The aim is to find which of 14 crystals with the half-Heusler structure has a heat capacity at 300 K of 25.2 J/(K·mol of atoms), to within 0.1 J/(K·mol of atoms). The heat capacity at 300 K is calculated for one candidate at a time with PET-OMAD-S in UPET. The candidates and their volume per atom, as obtained in earlier calculations, are tabulated below.

| candidate | volume per atom (Å³) |
|---|---|
| LiHgP | 18.5 |
| ScNiBi | 19.5 |
| VFeSb | 15.6 |
| YPtBi | 24.5 |
| MgAgBi | 24.3 |
| HfPdSi | 18.0 |
| TiPtSn | 19.4 |
| NbRuSi | 16.7 |
| ScAgSn | 22.1 |
| HfNiSi | 15.7 |
| ZrPtSi | 18.7 |
| NbRuSb | 19.1 |
| KNaSe | 31.7 |
| HfPtSi | 18.4 |

Earlier results for crystals with the half-Heusler structure show that those with a larger volume per atom mostly have a higher heat capacity at 300 K, and this guides the choice of candidates.

1. The search starts with HfNiSi, which gives 22.7 J/(K·mol of atoms).
2. Since the result is below the target, KNaSe is chosen next for its larger volume per atom of 31.7 Å³. Its result is 25.5 J/(K·mol of atoms).
3. With the value above the target, a candidate with a smaller volume per atom is needed, and MgAgBi (24.3 Å³) gives 25.3 J/(K·mol of atoms).

The answer is MgAgBi, with 25.3 J/(K·mol of atoms), found after three runs.